The biaxial strain in the (110) plane that gives LaRhGe3 (I4mm) a chosen strain normal to the plane

At what biaxial strain in the (110) plane does the strain normal to the plane of LaRhGe3 (I4mm) come to 2.2 %, within a tolerance of 0.2 %? Calculations with r2SCAN in the unnamed plane-wave code are used to find out. Calculations for this entry are available only at -2.4, -1.2, +1.2 and +2.4 %.

At -1.2 %, the starting point, the calculation yields 1.1 %. The value so far is too low, and since a crystal that is stretched in a plane usually gets thinner across it, the next setting to try is -2.4 %, which gives 2.2 %. The value is close enough to the target of 2.2 %, which ends the search after two runs.